### Search for a target band gap among crystals that contain oxygen

To find which of 15 crystals that contain oxygen reaches a band gap of 3.342 eV to within 0.100 eV, candidates were calculated in turn using vdW-DF-C09 as implemented in SIESTA.

The formation energy of each candidate is known from earlier calculations and is listed in the following table.

| candidate | structure | formation energy (eV/atom) |
|---|---|---|
| Li2VSbO6 | R-3 | -2.09 |
| Sr3SiO | Pm-3m | -1.60 |
| FeNi2O3 | P-3m1 | -0.89 |
| HfO2 | fluorite | -3.78 |
| NiH2O2 | P-3m1 | -0.97 |
| SnO2 | fluorite | -1.63 |
| MgZn5O6 | P3m1 | -1.85 |
| Sr2ZrHfO6 | P4/mmm | -3.73 |
| ZnO | rock salt | -1.72 |
| Sr3CaZn2W2O12 | P1 | -2.90 |
| ZnGe2SnO7 | C2 | -1.65 |
| Sr2SnO4 | I4/mmm | -2.65 |
| WO2 | P2_1/c | -1.93 |
| Sc3CuO | Pm-3m | -1.42 |
| La2SnPbO6 | P4/mmm | -2.03 |

The choice was guided by earlier results for crystals that contain oxygen, in which a higher formation energy usually accompanied a smaller band gap.

Starting with MgZn5O6, the calculation gives a band gap of 1.159 eV. The result lies below the target, and the search moves to a lower formation energy. For Sr3CaZn2W2O12 (-2.90 eV/atom) the calculation yields 3.057 eV. As the value is below the target, Sr2ZrHfO6 is chosen next for its lower formation energy of -3.73 eV/atom, and it gives 3.369 eV. Its result meets the target of 3.342 eV within the tolerance, which identifies it as the crystal sought.